The pressure at which the transverse speed of sound of CaF2 (fluorite) reaches 3.73 km/s, within 0.01 km/s, was determined from PBEsol calculations performed with Quantum ESPRESSO. Runs can be performed only at the settings 0, 4, 8 and 16 GPa, and no intermediate values are accessible.

A value of 3.60 km/s resulted from the initial run at 0 GPa.
The first run was performed at an end of the range of settings and fell short of the target. The remaining candidates therefore lay on one side only, and the calculation was repeated with 8 GPa, giving 3.73 km/s.
The target of 3.73 km/s is thus met within the tolerance, and the search was concluded after two runs.